Using PBEsol in VASP 6.6.1, we search for the biaxial strain in the (001) plane at which the density of SiGeO4 (I4_1md) lies within 0.01 g/cm³ of 5.36 g/cm³. We are restricted to the settings -1, -0.5, 0, +0.5 and +1 %, and no other runs can be performed.

We begin at 0 % and obtain 5.28 g/cm³.

At this stage the value is too low. It is known that stretching a crystal usually lowers its density, and so the setting -0.5 % should bring the value closer to the target. The run gives 5.32 g/cm³.

A straight line through the last two runs reaches the target at about -1.00 %. The nearest available setting is -1 %, and it gives 5.36 g/cm³.

The result lies within the tolerance, and the search for 5.36 g/cm³ is complete after three runs.

All of the runs described above appear in the following table, kept in their original order.

```
strain (%)  density (g/cm³)
0                      5.28
-0.5                   5.32
-1                     5.36
```